At which strain along [100] under uniaxial stress does the uniaxial stress of GaTlTeSe (Fmmm) reach -0.46 GPa, give or take 0.10 GPa? Calculations with PET-OMAD-S in UPET can answer that. Runs are possible at -1.6, -0.8, +0.8 and +1.6 %, and at no other settings.

At +1.6 %, the first calculation comes out at 1.02 GPa. Physics gives a clear hint here, since more stretching needs more tensile stress. As the value so far is too high, the next step is -0.8 %, which yields -0.50 GPa. With this result inside the tolerance, the search is complete after two runs.